This section determines, by PBEsol calculations in VASP, the strain along [110] under uniaxial stress for which the uniaxial stress of LaCuSO (P4/nmm) is 3.57 GPa, within 0.40 GPa. Runs are restricted to the settings -3, -1.5, +1.5 and +3 %.

A first calculation at -3 % gives a value of -4.02 GPa. At this stage the result was too low. It is known that more stretching needs more tensile stress. Accordingly, the search moved to +1.5 %, where the calculated value was 1.76 GPa. Drawing a straight line through the two latest results gives about +2.9 % for the target. The run is made at +3 %, the nearest available setting, and yields 3.39 GPa. This satisfies the tolerance. In total the search comprised three runs.

A complete list of the runs, in the order in which they were made, is given in the table below.

\begin{tabular}{lr}
\hline
strain (\%) & uniaxial stress (GPa) \\
\hline
-3 & -4.02 \\
1.5 & 1.76 \\
3 & 3.39 \\
\hline
\end{tabular}